## Target mean nearest-neighbour distance: a search through crystals of four elements

Which of 15 crystals of four elements reaches a mean nearest-neighbour distance of 2.561 Å? A deviation of up to 0.030 Å is accepted. The candidates are calculated one after the other, using PET-OMat-S+D3(BJ) in UPET 0.3.1. The mean atomic mass is available for all candidates. The table shows it.

```
candidate    structure  mean atomic mass (u)
WMoTeSe3          P3m1                 107.4
Al2In2AsP3          Pm                  56.4
Cd3HgTe3Se          Cm                 124.9
CsKMgSe2         P-4m2                  70.9
GeSn3Se6S2       P-3m1                  80.6
Ba3ZrTi2O9        Cmmm                  49.5
Li2Sc2TeSe3        R3m                  58.5
GaInAsP           P3m1                  72.6
ZnHgNCl           P3m1                  78.9
NaLaMg4As4        P2/m                  55.9
AlGa4In2As7       Imm2                  75.7
HfTi2VO8            Cm                  37.8
Sc2Al2GaSb5       Imm2                  82.2
Zr2HfTiO8          P-1                  44.7
CdHgTeSe          Pmm2                 129.9
```

For crystals of four elements, earlier results link the mean atomic mass to the mean nearest-neighbour distance. A higher mean atomic mass mostly means a larger mean nearest-neighbour distance. Candidates are chosen accordingly.

First, Cd3HgTe3Se is tried. Its mean nearest-neighbour distance is 2.747 Å. Since the value is too high, WMoTeSe3 follows. Its mean atomic mass of 107.4 u is lower. The calculation gives 2.565 Å. This crystal is the one sought. The search ends after two runs.